Adjusting pressure to reach a set lattice parameter b for Te3O4 (Pmmm)

PBE+D3(BJ) calculations in VASP are used to find at which pressure the lattice parameter b of Te3O4 (Pmmm) equals 6.099 Å, within 0.020 Å. Calculations can be carried out only at the following settings: 0, 2, 4, 6 and 8 GPa.

The first run, at 8 GPa, gives 6.015 Å. Because pressure usually shortens the lattice parameters, a value that is too low indicates which side to search next. The choice is 4 GPa, giving 6.176 Å.

Drawing a straight line through the last two results points to about 5.9 GPa. At 6 GPa, the nearest setting available, the result is 6.090 Å. The search is complete, since this value is within the tolerance.